**The strain normal to the plane of LaLuSO2 (P3m1) as a function of biaxial strain in the (0001) plane**

The task is to find the biaxial strain in the (0001) plane at which LaLuSO2 (P3m1) has a strain normal to the plane of -1.0 %, to within 0.2 %. The calculations use PBE in Quantum ESPRESSO. The calculations can be set up for the following settings and no others: -1.5, -0.75, +0.75 and +1.5 %.

A first run at +1.5 % returns -1.9 %. The value so far is too low. Since a crystal that is stretched in a plane usually gets thinner across it, the next run uses -0.75 %. It gives 1.0 %. A straight line through the last two points hits the target at about +0.80 %. At +0.75 %, the closest available, we obtain -1.0 %. The result lies within the tolerance, and the target of -1.0 % is met after three runs.